Our aim was to tune the strain along [110] under uniaxial stress until the density of CuBSe2 (I-42d) came within 0.01 g/cm³ of 5.78 g/cm³. All runs were done in VASP 6.6.1 with MS-PBEl. The runs were limited to -3, -1.5, 0, +1.5 and +3 %, so no other settings were available to us.

The run at +3 % comes out at 5.61 g/cm³. Our current value is too low. From physics we expect that stretching a crystal usually lowers its density. Following that, we chose +1.5 %, and it gave 5.65 g/cm³.

Drawing a straight line through the last two results puts the target near -3.4 %, so we ran the closest available setting, -3 %, and got 5.78 g/cm³. So the answer is -3 %, where the value is 5.78 g/cm³. Getting there took three runs.